### Screening crystals that contain silver for a target mean nearest-neighbour distance

Among 8 crystals that contain silver, I looked for one with a mean nearest-neighbour distance of 2.9191 Å within 0.0200 Å, calculating the mean nearest-neighbour distance with PET-MAD-S 1.6 in UPET 0.3.1 for one candidate at a time.

The following table lists the mean atomic mass, already known for every candidate.

```
candidate    structure  mean atomic mass (u)
In2Ag2Se3S          C2                  89.3
TaAgN2            R-3m                  79.2
InAg3             Pmm2                 109.6
InAg6Sn         P4/mmm                 110.1
AlCuAg            P3m1                  66.1
Ag3AsSe4        Pmn2_1                  89.3
Al2CuAg           Imm2                  56.3
Cu2Ag3AuSn2         Pm                 110.6
```

For crystals that contain silver, previous results indicate that the mean nearest-neighbour distance is mostly larger when the mean atomic mass is higher. This guided my selection.

The search opened with InAg6Sn, which yielded 2.9714 Å. This is too high, so I turned to a crystal with a lower mean atomic mass: InAg3, whose mean atomic mass is 109.6 u. It gave 2.9309 Å. This agrees with 2.9191 Å within the tolerance, so no further candidates needed to be examined.